**The uniaxial stress of PdTeSe (C2/m) as a function of strain along [010] under uniaxial stress**

The aim was to find the strain along [010] under uniaxial stress at which the uniaxial stress of PdTeSe (C2/m) came to 0.5 GPa, within 0.1 GPa. The runs used PBE in VASP. Only a fixed set of settings was available for the simulations: -1.5, -0.75, +0.75 and +1.5 %.

The search began at -1.5 %, which gave -1.1 GPa.

With the current value too low, the search drew on a basic fact: more stretching needs more tensile stress. Following it, the next run was made at -0.75 % and gave -0.6 GPa.

A linear estimate from the last two runs put the target near +0.90 %, so the run was made at +0.75 %, the closest setting available. It gave 0.6 GPa.

With that, the target of 0.5 GPa was met, and the search stopped.